# Search among crystals that contain gallium for a target refractive index

This search looked among 13 crystals that contain gallium for one with a refractive index of 2.82, within 0.03, calculating one candidate after another with r2SCAN+D3(BJ) in the unnamed code. The crystal structures had been relaxed with r2SCAN beforehand.

For each candidate the band gap was known from earlier calculations, as listed in the following table.

```
candidate        band gap (eV)
GaInTeS2 (Cc)             2.12
Al2GaInO6 (Cm)            3.21
GaAgSiSe4 (I-4)           2.13
YScAlGaN4 (Pm)            2.23
GaAuSiSe4 (I-4)           1.50
Al3GaO6 (R-3)             5.73
Y2ScGaN4 (Pm)             2.01
NbGaO4 (C2/m)             4.05
TaNbGa2O8 (Cm)            4.16
NbGa2SbO8 (Cm)            3.27
GaCuSiSe4 (I-4)           1.88
TaGaO4 (C2/m)             4.71
LiGaSiSe4 (I-4)           3.12
```

The candidates were ordered using earlier results for crystals that contain gallium: in those, a larger band gap mostly meant a lower refractive index. For GaCuSiSe4, the first candidate, the refractive index came out as 2.73. This was too low, so a crystal with a smaller band gap came next: GaAuSiSe4, whose band gap was 1.50 eV. It gave 2.81. The search closed with GaAuSiSe4, whose value of 2.81 met the target of 2.82.